Which of 15 crystals that contain niobium has a formation energy of -0.853 eV/atom, within 0.100 eV/atom? I calculate the formation energy with r2SCAN in the unnamed code, one candidate at a time. I list below the known mean nearest-neighbour distance of the candidates, as obtained in earlier calculations.

| candidate | mean nearest-neighbour distance (Å) |
|---|---|
| ScNbC2 (R-3m) | 2.2534 |
| Ta2NbCN2 (Pm) | 2.0886 |
| TiNbMo2 (Heusler) | 2.7595 |
| Hf3NbO8 (P4/mmm) | 2.1780 |
| SrCaNb2O6 (P4/mmm) | 2.1738 |
| Nb2PtIrW2Mo2 (P1) | 2.5709 |
| Ti2NbWSi4 (Pmm2) | 2.6127 |
| NbAlWC (P6_3mc) | 2.2986 |
| NbVRuC (P-6m2) | 2.2308 |
| KNbWO6 (Imma) | 2.0294 |
| NbMoGe4 (P4/mmm) | 2.7142 |
| TiNb2GeC4 (P3m1) | 2.0418 |
| Nb4VC2N3 (P-6m2) | 2.1940 |
| Nb2Mo2CN3 (P3m1) | 2.1770 |
| NbOsO4 (Cmmm) | 2.0074 |

In earlier results for crystals that contain niobium, the formation energy was mostly higher when the mean nearest-neighbour distance was larger. This guides the search.

The search begins with KNbWO6. Its formation energy is -2.577 eV/atom. The result is below the target. Next is Nb2PtIrW2Mo2, with a larger mean nearest-neighbour distance of 2.5709 Å, which gives -0.190 eV/atom. The result is above the target. Next is NbAlWC, with a smaller mean nearest-neighbour distance of 2.2986 Å, which gives -0.332 eV/atom. Above the target. A crystal with a smaller mean nearest-neighbour distance comes next, Hf3NbO8 with 2.1780 Å, giving -3.413 eV/atom. From the last two results, a linear estimate puts the target at a mean nearest-neighbour distance of about 2.2782 Å. Among the remaining crystals, ScNbC2 is closest with 2.2534 Å. It gives -0.814 eV/atom. That matches the target of -0.853 eV/atom within the tolerance, and I stop after five runs.